Screening of crystals that contain ruthenium by density of states near the Fermi level

The question addressed was which of 11 crystals that contain ruthenium would have a density of states near the Fermi level of 1.378 states/eV per atom with a tolerance of 0.020 states/eV per atom. Calculations with PBE in SIESTA were performed on one candidate at a time. For all candidates, the mean atomic mass was available beforehand. The values are listed below.

```
candidate   structure  mean atomic mass (u)
Al2CuPtRu2       P4mm                    86
KRu2BiO6       P4/mmm                    55
KScRu2O6         Amm2                    38
IrRu3           P-6m2                   124
PdRuSi4          R-3m                    53
Co3Ir4Ru           P2                   131
SrCaRu2O6       I-42m                    43
TiGaAgRu        I-4m2                    82
TiNbAl2Ru4       R-3m                    75
RuSiS4           Cmmm                    43
TiRuBi2O6        Pmm2                    66
```

The choice of candidates was guided by earlier results for crystals that contain ruthenium, in which the density of states near the Fermi level was mostly higher where the mean atomic mass was higher.

The first candidate was PdRuSi4, whose density of states near the Fermi level came out as 0.370 states/eV per atom.

The value lay below the target, so the search moved to a higher mean atomic mass. For Co3Ir4Ru, with 131 u, the calculation gave 1.373 states/eV per atom.

This result identified the crystal that had been sought, after two runs.